Search over 12 crystals of space group P-4m2 that contain phosphorus for an elastic constant C11 of 135 GPa, to within 5 GPa. Calculations: PET-OMAD-S in UPET, one crystal at a time. Volume per atom for each candidate, from earlier calculations:

```
candidate  volume per atom (Å³)
Ga2PN                    15.352
AlBP2                    15.673
In2AsP                   26.777
Na2InCuP2                19.538
Al2AsP                   21.625
GaBP2                    15.414
HfAlTlP2                 24.321
AlInP2                   22.765
InB3P4                   14.259
GaInAsP                  23.995
AlGa3P4                  20.200
InBP2                    17.538
```

In earlier results for crystals of space group P-4m2 that contain phosphorus, a lower elastic constant C11 was mostly found together with a larger volume per atom. This steers the choice.

The first crystal calculated is GaInAsP, giving 116 GPa.

That is below the target. Moved to a smaller volume per atom with AlInP2, at 22.765 Å³. Result: 129 GPa.

Linear estimate from the last two results: target near a volume per atom of 22.197 Å³. Closest remaining candidate is Al2AsP (21.625 Å³). Result: 137 GPa.

Match found: this is the crystal that was looked for. Search closed.